# Finding the biaxial strain in the (0001) plane that gives ZrHfS4 (P-3m1) the wanted maximum zone-centre phonon frequency without LO shift

The goal is a maximum zone-centre phonon frequency without LO shift of 321.6 cm⁻¹ for ZrHfS4 (P-3m1), with a tolerance of 2.0 cm⁻¹, and the setting we vary is the biaxial strain in the (0001) plane. Each run is a PBE+D3(BJ) calculation in GPAW. The set of possible runs is limited to 0, +1.5, +3 and +4.5 %.

At 0 %, the first calculation comes out at 344.4 cm⁻¹.

So the opening run was at the edge of the range, and it gave too high a value. There is no room to go further out, which means every remaining candidate is on one side. We take +1.5 % next and get 332.8 cm⁻¹.

Using a straight line through the two latest runs, we'd expect the target at about +2.9 %. We run the nearest setting, +3 %, and get 321.4 cm⁻¹.

So the result falls within the tolerance, and the search is finished after three runs.